For Cd2SeS (P3m1), the goal is a band gap of 0.659 eV, with a tolerance of 0.006 eV. The setting to vary is the strain along [0001] under uniaxial stress, and each run is a PBE calculation in VASP. The available runs cover -1.5, -0.75, 0, +0.75 and +1.5 % and nothing in between.

Starting from 0 %, the calculation gives 0.673 eV. The result lies above the target, and one run cannot tell whether to raise or lower the setting. A second run at +1.5 % probes this and gives 0.615 eV. The results at 0 % and +1.5 % bracket the target. A run at +0.75 %, between them, yields 0.644 eV. No setting reaches the target of 0.659 eV. It lies between the results for the neighbouring settings 0 % and +0.75 %, but neither is within the tolerance. The closer of the two is 0 %, with 0.673 eV, and a straight line between the two results meets the target at about +0.36 %.